We determine at what share of Ge replaced by Ti the lattice parameter c of GeO2 (P3_121) comes to 6.268 Å within a tolerance of 0.030 Å. The calculations are carried out with PBEsol in Quantum ESPRESSO 7.5. Only the settings 0, 33.3, 66.7 and 100 % are admissible in the runs, which means that the search proceeds over these values alone.

A first calculation at 0 % gives a value of 5.693 Å. The extreme setting used in the first run produced a value that was too low, which leaves only one side of the range open. The run with 33.3 % follows and gives 5.777 Å. Since the previous step was in the right direction but too short, we proceed to 66.7 %, where the result is 5.942 Å. Moving on in the same direction, as the last step did not go far enough, we calculate at 100 % and obtain 6.269 Å. That is close enough to the target, so the search stops at this point, having taken four runs.

The complete sequence of runs, from the first to the last, is given in the following table.

```
share replaced (%)  c (Å)
0                   5.693
33.3                5.777
66.7                5.942
100                 6.269
```